Search among crystals that contain selenium for a wanted effective hole mass

Using FLEUR with PBEsol, the effective hole mass was computed candidate by candidate to find which of 15 crystals that contain selenium comes to 0.16 mₑ within 0.02 mₑ. Prior to computing the properties, each structure was relaxed with PBE. The band gap of each candidate, known from earlier calculations, is listed in the following table.

```json
[
  {"candidate": "ZnCdTeSe (P3m1)", "band gap (eV)": 0.5},
  {"candidate": "MgZnSe2 (P-4m2)", "band gap (eV)": 1.6},
  {"candidate": "MgZnSe2 (Cmmm)", "band gap (eV)": 1.7},
  {"candidate": "Pb2SeS (Pmm2)", "band gap (eV)": 0.4},
  {"candidate": "PbSe (rock salt)", "band gap (eV)": 0.4},
  {"candidate": "Pb4Te2SeS (Pmm2)", "band gap (eV)": 0.4},
  {"candidate": "Zn3SeS2 (P3m1)", "band gap (eV)": 1.3},
  {"candidate": "Mg3SnPb2Se6 (C2/m)", "band gap (eV)": 0.6},
  {"candidate": "MgPbSeS (R3m)", "band gap (eV)": 0.7},
  {"candidate": "NaBiTeSe (P3m1)", "band gap (eV)": 1.2},
  {"candidate": "NaLuSeS (I4_1md)", "band gap (eV)": 1.9},
  {"candidate": "CdSe (wurtzite)", "band gap (eV)": 0.4},
  {"candidate": "Y4TeSeO4 (Cmmm)", "band gap (eV)": 1.6},
  {"candidate": "CdPbSe2 (P3m1)", "band gap (eV)": 0.9},
  {"candidate": "AlGaAg2Se4 (I-4)", "band gap (eV)": 0.5}
]
```

Since, for crystals that contain selenium, a larger band gap has mostly been found together with a larger effective hole mass, this trend served as a guide for the choice.

1. The search opens with Pb4Te2SeS, whose effective hole mass comes out at 0.12 mₑ.
2. Below target. Next is ZnCdTeSe, chosen for its larger band gap (0.5 eV), with the result 0.16 mₑ.

With 0.16 mₑ, ZnCdTeSe meets the target after two runs.